### Screening crystals of three elements for a desired minimum direct gap

Among 13 crystals of three elements, a crystal is sought whose minimum direct gap is 1.39 eV, within 0.09 eV. Each candidate is calculated in turn with AM05, using VASP 6.6.1. Structural relaxation had been carried out earlier with PBEsol, not with the method of these calculations. Known values of the mean atomic mass for the candidates are as follows.

| candidate | structure | mean atomic mass (u) |
|---|---|---|
| Sr3GeS | P3m1 | 74 |
| SnSeO4 | Pnma | 44 |
| ScAlN2 | R-3m | 25 |
| TiSiC2 | P6_3mc | 25 |
| Ge5Te3S2 | Cm | 81 |
| Al2GaF9 | P4/mmm | 25 |
| PbIF | P4/nmm | 118 |
| HfSiC2 | P3m1 | 58 |
| WSiO4 | I4_1md | 46 |
| GeSe4C | C2/m | 67 |
| Ge3Te2S | Cm | 84 |
| Si4SnC5 | I-4 | 29 |
| ScGaN2 | P3m1 | 36 |

For crystals of three elements, previous results indicate that the minimum direct gap is mostly smaller where the mean atomic mass is higher. Candidates are chosen accordingly.

The search begins with HfSiC2. Its minimum direct gap is calculated as 1.10 eV.

The result falls short of the target, so the search turns to a lower mean atomic mass. With WSiO4, whose mean atomic mass is 46 u, the value is 0.31 eV.

With WSiO4, the value moved the wrong way, despite the guide. The mean atomic mass does not account for everything, and further candidates are calculated. As the value is below the target, ScAlN2 is tried next, having a lower mean atomic mass (25 u). It yields 1.44 eV.

This lies within the tolerance of the target, and the crystal is the one looked for. The search ends after three runs.